At which thickness of a film with (001) faces does the minimum direct gap of BaBr2 (Pnma) reach 5.291 eV, within 0.040 eV? I ran r2SCAN calculations in GPAW to find out. For this check, the available settings are 4.9, 9.9, 14.8 and 19.7 Å, so the answer has to come from one of those.

Run 1 at 19.7 Å comes out at 4.918 eV. The value from the first run is too low, and that run used the end setting of the range. So the only settings worth trying are on the opposite side. With 14.8 Å the result is 5.026 eV.

The last step went the right way but not far enough, so next is 9.9 Å, further on. It gives 5.297 eV. Good enough. The search ends here, after three runs in total.